# Setting the volume per atom of TiSiC2 (R3m) by varying the strain along [1-100] under uniaxial stress

The strain along [1-100] under uniaxial stress at which the volume per atom of TiSiC2 (R3m) reaches 11.70 Å³, within 0.01 Å³, is sought by calculations with PBEsol in Quantum ESPRESSO 7.5. Calculations are available for -1, 0, +1 and +2 % only.

Starting at 0 %, a value of 11.58 Å³ is obtained. The result is too low, and stretching a crystal usually gives it more volume. The next setting is therefore +1 %, for which 11.64 Å³ is obtained. A linear estimate from the last two runs places the target at about +2.0 %, so the nearest available setting, +2 %, is used. It gives 11.70 Å³. This result lies within the tolerance, so no further runs are made.